A search among crystals of space group Cm that contain selenium for a given density

We searched among 15 crystals of space group Cm that contain selenium for one with a density of 3.55 g/cm³, within 0.09 g/cm³, calculating the density with PET-OMat-S in UPET for one candidate at a time. The table below gives the known mean atomic mass for every candidate.

| candidate | mean atomic mass (u) |
|---|---|
| Mg2SeS | 40 |
| Mg2Cd3Te4Se | 98 |
| Ba4Y2ScAlSe10 | 88 |
| Cd3TeSeS | 96 |
| Mg3Cd3Te5Se | 94 |
| Sn7Te3Se3S | 106 |
| Sb4Te5Se | 120 |
| Mg4Te3Se | 70 |
| Ba4Y2ScGaSe10 | 91 |
| PtGeSb2TeSe4 | 106 |
| Mg3Hg3Se5S | 92 |
| Zn2Cd3Se2S3 | 72 |
| Sc2Sn2Se5 | 80 |
| Be6TeSe5 | 48 |
| Ba4Y2ScInSe10 | 93 |

Earlier results for crystals of space group Cm that contain selenium link a higher mean atomic mass to a higher density in most cases, and this tendency served as a guide in choosing among them.

For the first candidate, Sb4Te5Se, we obtain a density of 5.80 g/cm³. The value exceeds the target, and we therefore selected Mg4Te3Se, whose mean atomic mass of 70 u is lower. Its calculation gives 3.57 g/cm³. This candidate is accordingly the crystal in question, which brought the search to an end.